**A target density among crystals that contain rhenium**

Target: a density of 6.729 g/cm³, with a tolerance of 0.100 g/cm³, from a pool of 14 crystals that contain rhenium. We calculate candidates one by one with PBE+D3(BJ) in VASP 6.6.1.

This table gives the known mean atomic mass for every candidate.

```json
[
  {"candidate": "ReW3S8", "structure": "P-6m2", "mean atomic mass (u)": 82.85},
  {"candidate": "Re2Mo2Te5S3", "structure": "Pm", "mean atomic mass (u)": 108.21},
  {"candidate": "Re4Te2Se5S", "structure": "Pm", "mean atomic mass (u)": 118.91},
  {"candidate": "ReSeS", "structure": "R3m", "mean atomic mass (u)": 99.08},
  {"candidate": "Re2W2SeS7", "structure": "Pm", "mean atomic mass (u)": 86.96},
  {"candidate": "ReW2MoS8", "structure": "P-6m2", "mean atomic mass (u)": 75.53},
  {"candidate": "ReWSe2S2", "structure": "Pm", "mean atomic mass (u)": 98.69},
  {"candidate": "ReMo3Se3S5", "structure": "Pm", "mean atomic mass (u)": 72.61},
  {"candidate": "NbReS4", "structure": "P-6m2", "mean atomic mass (u)": 67.89},
  {"candidate": "ReWS4", "structure": "Cm", "mean atomic mass (u)": 83.05},
  {"candidate": "ReW2MoSeS7", "structure": "Pm", "mean atomic mass (u)": 79.44},
  {"candidate": "Re2WMoTe8", "structure": "Pm", "mean atomic mass (u)": 139.42},
  {"candidate": "TiReSe3S", "structure": "P3m1", "mean atomic mass (u)": 83.84},
  {"candidate": "ReMoSe2S2", "structure": "P3m1", "mean atomic mass (u)": 84.04}
]
```

For crystals that contain rhenium, earlier results point to a pattern: when the mean atomic mass is higher, the density is mostly higher as well. We choose candidates with that in mind.

The first calculation, for ReW3S8, gives a density of 7.954 g/cm³. Too high, which points to a lower mean atomic mass. NbReS4, at 67.89 u, gives 6.343 g/cm³. A straight line through the last two results puts the target at a mean atomic mass of about 71.47 u. The nearest remaining candidate is ReMo3Se3S5, at 72.61 u, and it gives 6.668 g/cm³. So this crystal is the one we were looking for.